# Which of the films that contain silicon has the wanted ionisation energy

Find which of 14 films that contain silicon has an ionisation energy within 0.20 eV of 5.89 eV. Each candidate is calculated in turn, using r2SCAN in GPAW.

The following table lists the band gap for each candidate, taken from earlier calculations.

```
candidate       crystal structure                               film  band gap (eV)
Si2GeN4(010)               P2_1/m                              4.4 Å            0.9
SiC(100)                     Pmma                              9.0 Å            0.4
AlSiP3(001)                  Pnma                              6.1 Å            1.4
Si2Ge2Cl(0001)                  –  13 Å, H-capped, Cl at the surface            0.7
HfSiC2(11-20)                 R3m                              9.9 Å            1.0
K2SiF6(110)                 Fm-3m                              8.6 Å            7.9
Si5Sn(010)                   Imm2                    5.9 Å, H-capped            1.3
Si3N4(0001)                P6_3/m                              4.4 Å            1.7
SiGeO4(001)                P2_1/c                              9.4 Å            3.4
SnSiO4(010)                  Cmmm                              6.4 Å            2.4
Mg2Si(110)           antifluorite                             11.2 Å            0.6
MgSiN2(010)                Pna2_1                              6.5 Å            3.2
Si5Ge(100)                   Imm2                    5.8 Å, H-capped            1.7
SiGe3(010)                   Imm2                   13.1 Å, H-capped            0.7
```

Earlier results for films that contain silicon show that those with a larger band gap mostly have a higher ionisation energy. This guides the choice.

The calculation for SiGe3(010), taken first, gives 4.41 eV. Too low. We therefore take SnSiO4(010), whose band gap is larger (2.4 eV), and obtain 7.84 eV. The linear estimate for the band gap is about 1.4 eV. The nearest candidate left is AlSiP3(001) (1.4 eV), giving 5.33 eV. The value is too low. Moving to a larger band gap, Si3N4(0001) (1.7 eV) gives 5.98 eV. This is the crystal we were looking for, so the search ends here.